The aim is to find the biaxial strain in the (001) plane at which ZnS (zinc blende) has a volume per atom of 19.99 Å³ to within 0.03 Å³, using MACE-MPA-0 in MACE 0.3.16. Calculations can only be run at the following settings: -2, -1, 0, +1 and +2 %.

We started at 0 %, which gives 20.21 Å³. The value so far is too high. Since stretching a crystal usually gives it more volume, the next run uses -1 %, which gives 20.06 Å³. Right direction, not far enough: the run at -2 % yields 19.90 Å³. The search ends without a match. The results for -2 % and -1 %, which are neighbours, bracket 19.99 Å³, yet both fall outside the tolerance. -1 % comes closest with 20.06 Å³. Linear interpolation puts the target at about -1.4 %.

For reference, the table below gives every run in the order it was made.

| strain (%) | volume per atom (Å³) |
|---|---|
| 0 | 20.21 |
| -1 | 20.06 |
| -2 | 19.90 |